For BN (P-6m2) I wanted the biaxial strain in the (0001) plane at which the density reaches 2.35 g/cm³, within 0.01 g/cm³. I searched for it with rev-vdW-DF2 calculations in Quantum ESPRESSO 7.5. Runs can be done at -2.4, -1.6, -0.8 and 0 % and at no other setting.

I started at -1.6 %, which gave 2.39 g/cm³.

At this point the result was too high. It is known that stretching a crystal usually lowers its density, and that told me which side to search on. The next setting was -0.8 %, with a result of 2.35 g/cm³.

Since this lies within the tolerance, no further runs were needed. The search took two runs in total.